We want the band gap of Bi2Te3 (single layer) to be 1.82 eV, within 0.01 eV. The question is which strain along a shortest lattice vector under uniaxial stress gives this. Calculations with GLLB-SC in GPAW 26.7.0 answer it. Structure relaxation was done earlier, with PBEsol. The runs can be done at 0, +1, +2 and +3 %. No other settings are possible.

The first setting is 0 %. The value there is 1.84 eV. Step 2. The value from the first run is too high. That run used an end setting, so all remaining settings lie on one side of it. We take +1 % next. The result is 1.78 eV. The settings 0 % and +1 % are neighbours. The target 1.82 eV lies between their results, but neither result is within the tolerance. The closest is 0 %, with 1.84 eV. A straight line between the two results reaches the target at about +0.3 %.